### The biaxial strain in the (001) plane at which SiO2 (C2/c) reaches the wanted band gap

For SiO2 (C2/c), we want a band gap of 5.77 eV (within 0.01 eV) and ask which biaxial strain in the (001) plane gives it. Calculations with PBEsol in the unnamed plane-wave code were used to find out. The calculations could be done at -4.5, -3, -1.5 and 0 % only.

We started at -1.5 % and got 5.70 eV. The result is too low. With only one point the direction is unclear, so we checked 0 % as well: 5.59 eV.

Following a straight line through the two latest points, the target should be at roughly -2.5 %. At -3 %, the closest setting available, we get 5.77 eV. This meets the target of 5.77 eV within the tolerance, which ends the search.